Here 11 crystals that contain iron are screened for a mean nearest-neighbour distance of 2.2359 Å, within 0.0300 Å. The mean nearest-neighbour distance of each candidate is computed separately with PBE in VASP. The following table lists the mean atomic mass, which is known for every candidate.

```json
[
  {"candidate": "FeCo2NiB4 (Pm)", "mean atomic mass (u)": 34},
  {"candidate": "Fe2CoNiB4 (Pm)", "mean atomic mass (u)": 34},
  {"candidate": "GaFeBi2O6 (R3)", "mean atomic mass (u)": 64},
  {"candidate": "AlFeAsN (P3m1)", "mean atomic mass (u)": 43},
  {"candidate": "FeNi3 (Fm-3m)", "mean atomic mass (u)": 58},
  {"candidate": "TiFeCoPt (P4mm)", "mean atomic mass (u)": 89},
  {"candidate": "FeNi2TeO6 (R3)", "mean atomic mass (u)": 40},
  {"candidate": "MnFe2Co2Ni7 (Pmmm)", "mean atomic mass (u)": 58},
  {"candidate": "Fe2CoPd (Pmmm)", "mean atomic mass (u)": 69},
  {"candidate": "FePt9 (P-6m2)", "mean atomic mass (u)": 181},
  {"candidate": "HfInFe2Sb (I4mm)", "mean atomic mass (u)": 105}
]
```

Within crystals that contain iron, earlier results show a trend. Those whose mean atomic mass is higher mostly have a mean nearest-neighbour distance that is larger. This trend guides which candidate is taken next. The first calculation is for FeCo2NiB4. It yields a mean nearest-neighbour distance of 1.9577 Å. A result that is too low calls for a higher mean atomic mass. The candidate Fe2CoPd has 69 u. It yields 2.5356 Å. The result is above the target. The next candidate, FeNi2TeO6, has a lower mean atomic mass of 40 u and gives 2.0133 Å. Being below the target, this calls for a candidate with a higher mean atomic mass. GaFeBi2O6, at 64 u, gives 2.0263 Å. The four runs did not yield a crystal that meets the target of 2.2359 Å. On the basis of the results and the search rule, such a crystal would have a mean atomic mass between 64 u and 69 u. There is no remaining candidate in that range. The closest value obtained was 2.0263 Å, for GaFeBi2O6.